### Crystals of space group Cm: search for a prescribed shear modulus

This section describes a search among 16 crystals of space group Cm for one whose shear modulus equals 24.13 GPa, within 3.00 GPa. Each candidate is calculated individually with SevenNet-0 in SevenNet.

The volume per atom of each candidate is known from earlier calculations and is listed below.

| candidate | volume per atom (Å³) |
|---|---|
| In6As5P | 28.985 |
| MgZnSe2 | 25.327 |
| Si4Ge5Sn | 23.101 |
| Ga4InSb2P3 | 25.005 |
| FeCoPd4 | 14.155 |
| In4Ni3Cu2Ag2Pd5 | 15.726 |
| AlGaInSb3 | 32.213 |
| AlGa5As6 | 23.739 |
| TaNb2Al7Cu2 | 15.508 |
| Sc3MnBC3 | 11.704 |
| Al6Ga2SbP7 | 21.693 |
| WMo7N8 | 10.288 |
| Al2Ga9InN12 | 11.839 |
| ZrHfGe2O8 | 13.319 |
| AlGa4P2N3 | 15.202 |
| Si7Ge3 | 21.298 |

For crystals of space group Cm, previous results indicate that the shear modulus is mostly lower where the volume per atom is larger. The next candidate is chosen on this basis.

1. Starting with Al6Ga2SbP7, the result obtained is 31.58 GPa.
2. The value lies above the target. The search therefore moves to Si4Ge5Sn, whose volume per atom of 23.101 Å³ is larger, and obtains 24.09 GPa.

This crystal meets the criterion, and no further candidates need to be examined.